Among 10 crystals that contain oxygen, one with a band gap of 4.1 eV, within 0.1 eV, is sought. The band gap is obtained with LDA in VASP 6.6.1, one candidate per run. The crystal structures were relaxed with HSE06 before these calculations.

The following table gives the known mean atomic mass of each candidate.

```
candidate  structure  mean atomic mass (u)
ZrO2            C2/m                  41.1
Zn2GaNO2      Cmc2_1                  41.1
TeO2        P4_12_12                  53.2
Ba2Sn3O8        C2/m                  58.4
SnPbO3        I4/mcm                  74.8
Au2MoO4       spinel                  79.1
ScTaPb2O6      Fm-3m                  73.6
TiSiO4         F-43m                  23.3
YBiSeO2         Cmcm                  81.8
ZrGe2O6        P-31m                  36.9
```

The candidates are crystals that contain oxygen. For such crystals that contain oxygen, earlier results link a higher mean atomic mass with a smaller band gap in most cases. The choice relies on this link. Au2MoO4 is calculated first and gives 0.4 eV. To bring the value up, TiSiO4 is calculated next, with a lower mean atomic mass of 23.3 u. It yields 4.1 eV. With this result the target of 4.1 eV is met, and the search stops after two runs.